Here 13 crystals that contain sodium are screened for a density of 6.9 g/cm³, with a tolerance of 0.1 g/cm³, by calculating one candidate after the other with PBEsol in Quantum ESPRESSO 7.5. The mean atomic mass, known beforehand for all candidates, is given in the table below.

| candidate | structure | mean atomic mass (u) |
|---|---|---|
| Na4IBr3 | Pm-3m | 57.32 |
| Na2TiCl6 | Fm-3m | 34.06 |
| NaCu3O2 | R-3m | 40.94 |
| CsNaF2 | P4/mmm | 48.47 |
| NaPb | P4/mmm | 115.09 |
| Na4Li8Hg3Pb | Pm-3m | 59.78 |
| Na3Sb | P6_3/mmc | 47.68 |
| NaSb | P2_1/c | 72.38 |
| NaZnSb | P4/nmm | 70.04 |
| Na3VO4 | I-42m | 22.99 |
| NaBCl4 | Cmcm | 29.27 |
| RbNa3Br4 | Pm-3m | 59.26 |
| Na2LiF6 | P321 | 18.55 |

The choice of candidates is guided by earlier results for crystals that contain sodium, in which a higher mean atomic mass has mostly gone together with a higher density.

The first candidate is NaBCl4, and its density comes out at 2.0 g/cm³. That is too low, so the next candidate should have a mean atomic mass that is higher: NaSb, with 72.38 u. It gives 4.1 g/cm³. The value falls short, so the next choice is NaPb, whose mean atomic mass of 115.09 u is higher. Its result is 6.9 g/cm³. This is the one we were after, which ends the search after three runs.